**A search among crystals that contain mercury for a given formation energy**

To identify which of 13 crystals that contain mercury has a formation energy of -0.327 eV/atom, within 0.020 eV/atom, candidates are calculated singly with PBEsol in VASP.

Values of mean nearest-neighbour distance for all candidates are available from previous calculations:

```
candidate        structure  mean nearest-neighbour distance (Å)
BeHgS2              P6_3mc                                2.195
Hg4SnTe4Se             R3m                                2.956
HgBi2                 Fmmm                                3.054
Hg4Te3S               Pmm2                                2.690
AuHg3           Cu3Au type                                3.079
Zn3CdHg2Te3Se3        P31m                                2.591
Mg4HgSe2S3             R3m                                2.486
HgPb3Te4             Pm-3m                                3.172
Ag2HgI4              P-42m                                2.792
Zn2HgSe3              Imm2                                2.475
HgSn3Te3Se            Amm2                                2.876
HgZnTe2             P4/mmm                                2.922
CdHg3Te3Se          P4/mmm                                2.959
```

As a guide, earlier data on crystals that contain mercury show that the formation energy is mostly higher for those whose mean nearest-neighbour distance is larger.

The first candidate is HgBi2, with a calculated formation energy of 0.034 eV/atom.

This is above the target, so the next candidate has a smaller mean nearest-neighbour distance: Hg4Te3S, with a mean nearest-neighbour distance of 2.690 Å. It gives -0.135 eV/atom.

Linear estimation from the last two results places the target near a mean nearest-neighbour distance of 2.276 Å. The closest remaining candidate is BeHgS2, at 2.195 Å, which gives -0.488 eV/atom.

A linear estimate based on the last two results points to a mean nearest-neighbour distance of about 2.421 Å, and Zn2HgSe3, the nearest remaining candidate at 2.475 Å, yields -0.501 eV/atom.

The result for Zn2HgSe3 moved away from the target, contrary to the working rule, so the mean nearest-neighbour distance does not determine the outcome alone. The search continues. Since the value falls short of the target, a crystal with a larger mean nearest-neighbour distance is chosen next. This is Zn3CdHg2Te3Se3, at 2.591 Å, which gives -0.329 eV/atom.

The search ends here, since this crystal meets the target within the tolerance.